### Pressure required for a given maximum atomic spin moment of MnTe (I-4m2)

This entry determines the pressure at which the maximum atomic spin moment of MnTe (I-4m2) reaches 4.523 μB, within 0.010 μB, using PBEsol calculations in CP2K. Runs exist for 0, 1.5, 3 and 6 GPa only.

A first calculation at 0 GPa returns 4.573 μB.

Too high a value at the very first setting, which lies at one end of the range, leaves settings on one side only. Of these, 3 GPa is tried next and gives 4.475 μB.

A straight line through the last two runs reaches the target at about 1.5 GPa. The nearest available setting is 1.5 GPa, which gives 4.522 μB.

Here the result is close enough to 4.523 μB to fall within the tolerance, which ends the search.